# Finding a crystal with a set band gap among crystals of three elements

This search covers 11 crystals of three elements. The target is a band gap of 0.33 eV, with a tolerance of 0.08 eV, and I calculate the candidates singly with PW91 in PySCF. I did not relax the structures in this step. They come from an earlier relaxation with PBE. The following table lists the known mean atomic mass for each candidate.

| candidate | mean atomic mass (u) |
|---|---|
| LiNdHg2 (Heusler) | 138 |
| Pb2TeS (P4/mmm) | 144 |
| MnCo2Si (Heusler) | 50 |
| B4P3N (P-43m) | 19 |
| Cs4SnS4 (P-43m) | 87 |
| Al2InP3 (P3m1) | 44 |
| Pb4SeS3 (R-3m) | 125 |
| Ga2AsP (P3m1) | 61 |
| HfSn3O8 (C2/m) | 55 |
| HfPdSi (Pnma) | 104 |
| KMgF3 (cubic perovskite) | 24 |

I used a trend from earlier results for crystals of three elements. Those with a higher mean atomic mass mostly have a smaller band gap.

The first calculation, for B4P3N, gives 0.69 eV. The value is above the target. I therefore chose KMgF3, with its higher mean atomic mass of 24 u, and got 6.98 eV. Against the rule of thumb, KMgF3 took the result further from the target. The mean atomic mass is clearly not the only factor, and the search goes on. Since the result is too high, I moved to Pb2TeS, whose mean atomic mass is higher at 144 u. The result is 0.00 eV. A straight line through the last two results puts the target at a mean atomic mass of about 138 u. Of the remaining candidates, LiNdHg2 comes nearest (138 u), and it gives 0.00 eV. Since the result is too low, I moved to Pb4SeS3, whose mean atomic mass is lower at 125 u. The result is 0.35 eV. I therefore ended the search here, since this is the crystal I set out to find.